Among 12 crystals of space group Amm2, one with a density of 7.3 g/cm³ is wanted. Results within 0.2 g/cm³ count as a match. The density comes from PET-OMat-S calculations in UPET 0.3.1, done for one candidate after another.

The table below shows the known mean atomic mass of each candidate.

| candidate | mean atomic mass (u) |
|---|---|
| V2AsP | 51.95 |
| MgCu3O4 | 34.87 |
| ZrMoSi3Ge | 57.34 |
| Al3InP4 | 39.96 |
| CrW2CN2 | 76.62 |
| KScPb2O6 | 59.44 |
| TaSb2PO10 | 43.96 |
| ZrTi9Ge6 | 59.86 |
| MgCd3S4 | 61.22 |
| La2Ga4NiPd | 90.23 |
| Co3PtRu2Si3 | 73.14 |
| In3Ag5 | 110.48 |

Earlier results for crystals of space group Amm2 show a trend. Those with a higher mean atomic mass mostly have a higher density. We use this to guide the choice.

For the first run, I chose In3Ag5. Its calculated density is 9.2 g/cm³. The last result is above the target. So I looked for a lower mean atomic mass. La2Ga4NiPd has a mean atomic mass of 90.23 u and gives 7.2 g/cm³. This crystal meets the target. No further candidates need to be checked.